**Screening crystals of three elements by longitudinal speed of sound**

Which of 11 crystals of three elements gives a longitudinal speed of sound of 3.8 km/s? We accept results within 0.1 km/s. Calculations use PET-OMat-S in UPET 0.3.1, one candidate at a time. Known values of mean atomic mass for the candidates:

```
candidate  structure  mean atomic mass (u)
CuRhO2          R-3m                 49.61
Ti4SiGe        P-6m2                 48.70
LaNiCu4         Cmmm                 75.30
Ga8Sb7P         P3m1                 90.07
NaCoF4          Cmmm                 26.32
MnRu3Ge4          R3                 81.08
Mg2AsI           R3m                 62.61
In4CoCu7       P-3m1                 80.25
HfWO4             Pc                 71.05
LaGa2Co         Cmcm                 84.32
Ga8SbP7           Cm                 56.02
```

The choice is guided by earlier results for crystals of three elements. They show that a higher mean atomic mass mostly comes with a lower longitudinal speed of sound. First up is Ti4SiGe, with a longitudinal speed of sound of 6.7 km/s. This is too high. So we pick a crystal with a higher mean atomic mass: LaGa2Co, at 84.32 u. It gives 3.8 km/s. This is the crystal the search was after. It took two runs to find it.